Calculations with PBEsol, run in Quantum ESPRESSO 7.5, are used to find the strain along [001] under uniaxial stress that brings the uniaxial stress of SiO2 (I-42d) to 1.518 GPa, allowing 0.100 GPa either way. The choice is limited, as the calculations can be carried out only at -2, -1, +1 and +2 %.

The first run, at -1 %, gives -0.702 GPa.

So far the value is too low. Since more stretching needs more tensile stress, the next setting to try is +2 %, which gives 1.585 GPa.

That is within the tolerance, so the search stops here.

If we interpolate between the runs, the setting for exactly 1.518 GPa is about +1.91 %.